A target density among crystals of three elements

Which of 8 crystals of three elements has a density of 4.9 g/cm³, within 0.1 g/cm³? Calculations with PBE+rVV10L in VASP, one candidate at a time, can find out.

Each candidate comes with a known mean atomic mass, shown in the following table.

```
candidate             mean atomic mass (u)
VCoSi (half-Heusler)                 45.99
SrTiO3 (Amm2)                        36.70
B2PN (P-6m2)                         16.65
Zr2SiPb (Pmn2_1)                    104.43
Pb2TeSe (P3m1)                      155.24
SnPb3Te4 (Pm-3m)                    156.34
W2MoSi6 (Fmmm)                       70.24
ZnGeAs2 (P-4m2)                      71.96
```

Guided by earlier results for crystals of three elements, the search relies on the finding that those with a higher mean atomic mass mostly show a higher density.

Starting with ZnGeAs2, the calculation gives 5.2 g/cm³.

Since the value is above the target, W2MoSi6 follows, its mean atomic mass of 70.24 u being lower. It returns 8.6 g/cm³.

That result for W2MoSi6 does not fit the rule of thumb, showing that more than mean atomic mass is at play. More candidates remain to be tried. Since the value is above the target, B2PN follows, its mean atomic mass of 16.65 u being lower. It returns 2.2 g/cm³.

A straight line through the last two results puts the target at a mean atomic mass of about 39.26 u. Of the candidates left, SrTiO3 comes nearest (36.70 u), and it gives 5.0 g/cm³.

The search stops at SrTiO3, whose value of 5.0 g/cm³ meets the target.